# Which strain along [001] under uniaxial stress gives AlInP2 (P-4m2) the required uniaxial stress

We search for the strain along [001] under uniaxial stress that brings the uniaxial stress of AlInP2 (P-4m2) to -0.4 GPa within 0.1 GPa, using r2SCAN+rVV10 in VASP. The available runs cover -1, -0.5, +0.5 and +1 % and no settings in between.

We start at +0.5 % and obtain 0.4 GPa.

The current result is too high, and more stretching needs more tensile stress. The search therefore tries -1 % next and obtains -0.7 GPa.

The straight line through the two latest runs hits the target at about -0.59 %. We take -0.5 %, the nearest setting, and obtain -0.4 GPa.

The result lies within the tolerance, which ends the search after three runs.

For reference, the table lists each run described above in order of execution.

| strain (%) | uniaxial stress (GPa) |
|---|---|
| 0.5 | 0.4 |
| -1 | -0.7 |
| -0.5 | -0.4 |